Calculations with HSE06, run in the unnamed plane-wave code, are used to find the biaxial strain in the (001) plane that gives CaO (rock salt) a band gap of 5.23 eV within 0.01 eV. The crystal structures had been relaxed beforehand with a different method, PBE. Only the settings 0, +1, +2 and +3 % are available for runs.

Starting at 0 %, the result is 5.33 eV. Since the first run was made at an extreme setting and returned a value that was too high, the search can continue in one direction only. The next run used +1 % and gave 5.28 eV. By a linear estimate from the last two runs, the target lies near +2.0 %. The closest available setting, +2 %, gives 5.23 eV. This value meets the tolerance, and no further runs are needed.

All runs described above are listed below in the order in which they were made.

```
strain (%)  band gap (eV)
0                    5.33
1                    5.28
2                    5.23
```